I sought the pressure at which the minimum direct gap of Sr2ZrSnO6 (P4/mmm) reaches 3.121 eV within 0.030 eV, using PBEsol calculations in FLEUR MaX-R8.1. For the geometries, I used structures relaxed beforehand with a different method, PBE. Calculations can be carried out only at the following settings: 0, 3, 6 and 9 GPa.

The first run, at 0 GPa, gave 2.661 eV. My first run, at an end of the range of settings, fell short of the target. With every remaining setting on one side of it, I continued with 3 GPa and obtained 2.848 eV.

The last two runs, joined by a straight line, point to about 7.4 GPa. At 6 GPa, the closest available setting, I obtained 3.022 eV. A linear estimate from the last two runs places the target near 7.7 GPa. I therefore ran at 9 GPa, the closest setting available, and obtained 3.184 eV. No available setting reached the target. The neighbouring settings 6 GPa and 9 GPa gave results on either side of 3.121 eV, but neither fell within the tolerance. The closer of the two was 9 GPa, with 3.184 eV, and a linear interpolation between them places the target at about 7.8 GPa.